# Ti2Si3C5 (R3m): reaching a set strain normal to the plane by adjusting biaxial strain in the (0001) plane

For Ti2Si3C5 (R3m), I want to know at which biaxial strain in the (0001) plane the strain normal to the plane equals -1.4 % to within 0.1 %. I run VASP 6.6.1 with PBEsol at a series of settings to find out. Runs are possible only at -2.4, -1.2, +1.2 and +2.4 %, so the answer has to come from these settings.

At -1.2 % I get 0.7 %.

The value so far was too high. Since a crystal that is stretched in a plane usually gets thinner across it, I moved to +1.2 %, on the side this points to, and obtained -0.7 %.

On a linear estimate through the last two runs, the target lies at about +2.4 %. I used +2.4 %, the nearest available, and obtained -1.4 %.

With that, the target of -1.4 % is met within the tolerance, after three runs in total.